# Picking from crystals of space group C2/c the crystal closest to a target volume per atom

We look among 8 crystals of space group C2/c for one whose volume per atom is 28.255 Å³, to within 0.600 Å³. Each candidate is calculated separately with r2SCAN+rVV10 in VASP.

The table lists the known mean atomic mass of each candidate.

```
candidate	mean atomic mass (u)
Pb3TeSe2	151.2
Sn3TeSe2	106.9
RuO4	33.0
CrHg2O4	73.9
Hg2WO4	92.7
LiMgBO3	15.0
OsO4	50.8
FeO4	24.0
```

Earlier results on crystals of space group C2/c link the two properties. Where the mean atomic mass is higher, the volume per atom is mostly larger as well, and this guides which candidate to try. We start with Hg2WO4, which gives 16.092 Å³. The result is below the target, so we move to a higher mean atomic mass. Pb3TeSe2 has 151.2 u and gives 30.782 Å³. Too high, so we go to a lower mean atomic mass: Sn3TeSe2 (106.9 u), which gives 28.482 Å³. So this is the crystal we were looking for.